# Change in volume per atom screening across germanium-doped crystals

Calculations with r2SCAN in VASP, done one candidate at a time, were used to find which of 10 germanium-doped crystals has a change in volume per atom of 0.643 %, within 0.100 %. For reference, here is the distance to the site's neighbours of every candidate, taken from earlier calculations:

```
candidate     crystal structure                      defect  mean distance to neighbours (Å)
Al2InN3                  Cmc2_1  Ge-doped, cell of 24 atoms                             1.91
Al2O3                      C2/m  Ge-doped, cell of 30 atoms                             2.08
MgCuSi                    P-62m  Ge-doped, cell of 27 atoms                             2.62
SiO2                   P4_2/mnm  Ge-doped, cell of 24 atoms                             1.86
ScTaSi2O8                 I-4m2  Ge-doped, cell of 36 atoms                             1.73
Co3Si                  P6_3/mmc  Ge-doped, cell of 24 atoms                             2.46
RuSi                  CsCl type  Ge-doped, cell of 32 atoms                             2.56
Ga3In2Sb2As3                R3m  Ge-doped, cell of 30 atoms                             2.55
KBi2                cubic Laves  Ge-doped, cell of 24 atoms                             3.25
AlPt3                Cu3Au type  Ge-doped, cell of 32 atoms                             2.78
```

In germanium-doped crystals, the distance to the site's neighbours and change in volume per atom have mostly moved in opposite directions in earlier results: a larger distance to the site's neighbours, a smaller change in volume per atom. That is used to pick the next candidate. I started with Ge-doped Co3Si. Result: 0.963 %. Since the value is too high, a larger distance to the site's neighbours is needed. Ge-doped RuSi, with 2.56 Å, gives 0.675 %. This crystal meets the target within the tolerance. Total: two runs.